**Lattice parameter c of TaNbO5 (Immm) as a function of pressure**

Task: find the pressure at which TaNbO5 (Immm) has a lattice parameter c of 13.0308 Å, give or take 0.0070 Å. Each run uses AM05 in SIESTA. We can only run the calculations at 0, 1.5, 3 and 4.5 GPa.

We start at 0 GPa. The result is 13.0436 Å.
So far the value is too high. Since pressure usually shortens the lattice parameters, the search moves to 1.5 GPa. The result is 13.0091 Å.
The target of 13.0308 Å lies between the results for 0 GPa and 1.5 GPa. These are neighbouring settings. Neither result is within the tolerance. The closest is 0 GPa, at 13.0436 Å. A straight line between the two reaches the target at about 0.6 GPa.